### Search over biaxial strain in the (0001) plane for a set volume per atom in HgCdTe2 (P3m1)

Question: which biaxial strain in the (0001) plane brings the volume per atom of HgCdTe2 (P3m1) to 34.04 Å³, within 0.03 Å³? Method: Stillinger-Weber in LAMMPS. No setting other than 0, +0.5, +1 and +1.5 % is open for a run.

Starting at +1 % gives a value of 34.24 Å³. A value that is too high calls for a change of setting. It is known that stretching a crystal usually gives it more volume. This points to 0 %. With 0 %, the value is 33.84 Å³.

By a straight line through the last two results, the target lies at about +0.50 %. +0.5 % is the nearest setting that can be used. It gives 34.04 Å³. This lies close enough to the target of 34.04 Å³. The search stops after three runs.